### InMo3Te3 (P6_3/m): setting the in-plane stress by biaxial strain in the (0001) plane

The task: find the biaxial strain in the (0001) plane at which the in-plane stress of InMo3Te3 (P6_3/m) comes to −0.756 GPa, within 0.200 GPa. The runs use r2SCAN in the unnamed plane-wave code. Each run must use one of the listed settings. These are -3, -1.5, +1.5 and +3 %.

The search begins at +3 %, with a result of 1.385 GPa.

We know that more stretching needs more tensile stress. The current value is too high. This points to +1.5 % as the next setting. The result is 0.760 GPa.

Draw a straight line through the last two results. It hits the target at about −2.1 %. We run the nearest setting, −1.5 %, and get −0.893 GPa.

This is within the tolerance. The search ends.

Below, the same runs are shown as a table, from first to last.

```json
[
  {"strain (%)": 3, "in-plane stress (GPa)": 1.385},
  {"strain (%)": 1.5, "in-plane stress (GPa)": 0.760},
  {"strain (%)": -1.5, "in-plane stress (GPa)": -0.893}
]
```